Screening crystals that contain germanium by minimum direct gap

The aim is to find, among 11 crystals that contain germanium, one with a minimum direct gap of 0.65 eV, give or take 0.09 eV. Candidates are calculated one by one with PW91 in GPAW 26.7.0. Earlier calculations already give the mean nearest-neighbour distance of each candidate:

```
candidate         mean nearest-neighbour distance (Å)
GeO2 (rutile)                                  1.9017
Si2Ge (Imm2)                                   2.3875
TiGeO4 (Cmmm)                                  1.9294
SiGe (wurtzite)                                2.4232
Cs2GeCl6 (Fm-3m)                               2.6498
SiGe (Pmma)                                    2.4077
SiGeO4 (Cmmm)                                  1.8272
Si3Ge (R3m)                                    2.3815
HfTiGe2O6 (Amm2)                               1.9158
GeO2 (P3_121)                                  1.7775
SiGe3 (P3m1)                                   2.4506
```

For crystals that contain germanium, earlier data suggest the mean nearest-neighbour distance and the minimum direct gap mostly move in opposite directions: a larger mean nearest-neighbour distance usually means a smaller minimum direct gap. This steers the search. The first candidate is SiGe (wurtzite), with a minimum direct gap of 0.37 eV. Since the value falls short, we turn to Si3Ge, with a smaller mean nearest-neighbour distance of 2.3815 Å. The result is 1.04 eV. The result is above the target. Moving to a larger mean nearest-neighbour distance, we try SiGe (Pmma) (2.4077 Å), which gives 0.62 eV. That matches 0.65 eV closely enough, so this crystal is the one.